The question is at which biaxial strain in the (110) plane the volume per atom of RuSi (P2_13) reaches 13.269 Å³, within 0.020 Å³. We answer it with PBE calculations in Quantum ESPRESSO. For this question, only the settings -0.75, 0, +0.75 and +1.5 % are open to us in the runs.

Run 1 is made at -0.75 %. Result: 13.138 Å³. Known from physics: stretching a crystal usually gives it more volume. With the current value too low, the search moves to +0.75 % and obtains 13.390 Å³.

A straight line through the last two runs reaches the target at about +0.03 %. The nearest available setting is 0 %, which gives 13.263 Å³. The target is reached within the tolerance after three runs, and the search is complete.